In this exercise we ask at which strain along [1-100] under uniaxial stress the minimum direct gap of Li2HCl (R-3m) reaches 5.738 eV, within 0.008 eV. We answer the question with PBE0@PBE calculations in GPAW. All calculations start from structures that were relaxed with PBEsol in a previous step. You are limited to the settings 0, +1, +2 and +3 %, and no runs can be made at values in between.

The first calculation, at 0 %, yields 5.797 eV. Since the first run already sat at an end of the range and came out too high, the search can only move the other way. +1 % gives 5.734 eV. This lies within the tolerance of the target, so the search ends here.